Calculations with PBE, performed in VASP 6.6.1 for one candidate at a time, are used to find which of 14 phosphorus-doped crystals has a substitution energy of 3.500 eV to within 0.300 eV. The table below lists the change in volume per atom of the candidates, taken from earlier calculations.

```
candidate    crystal structure                                                              defect  change in volume (%)
Ti2N                  I4_1/amd                                           P-doped, cell of 30 atoms                   4.0
PdTeSe                    P3m1                                           P-doped, cell of 27 atoms                  -0.9
Al2Ga2BiAs3                 Pm                                           P-doped, cell of 32 atoms                  -0.8
C                      diamond                                           P-doped, cell of 54 atoms                   2.8
Cd2SeS                     R3m                                           P-doped, cell of 28 atoms                  -0.9
MoN                    WC type                                           P-doped, cell of 36 atoms                   2.7
ZnCdO2                     R3m                                           P-doped, cell of 28 atoms                   3.3
PdSe2                     Pa-3                                           P-doped, cell of 24 atoms                  -1.4
Mg3ZnO4                 P2_1/m                                           P-doped, cell of 32 atoms                   6.0
MgO                     I4/mmm  P-doped, −1.2% biaxial strain in the (001) plane, cell of 32 atoms                   4.3
CaS                       R-3m  P-doped, +1.2% biaxial strain in the (111) plane, cell of 32 atoms                  -0.2
IrTeSe                      R3                                           P-doped, cell of 24 atoms                  -2.2
Si3Sn                     P3m1                                           P-doped, cell of 36 atoms                  -2.2
ZrC                  rock salt                                           P-doped, cell of 32 atoms                   2.5
```

Since earlier results for phosphorus-doped crystals show a higher substitution energy mostly where the change in volume per atom is larger, the candidates are chosen with this in view. For P-doped Cd2SeS, the first candidate, the substitution energy comes out as 2.125 eV. This is too low, so a crystal with a larger change in volume per atom is taken next. The choice is P-doped CaS, with a change in volume per atom of -0.2 %, and it gives 3.347 eV. The search among the crystals is therefore complete, with this crystal meeting the target of 3.500 eV.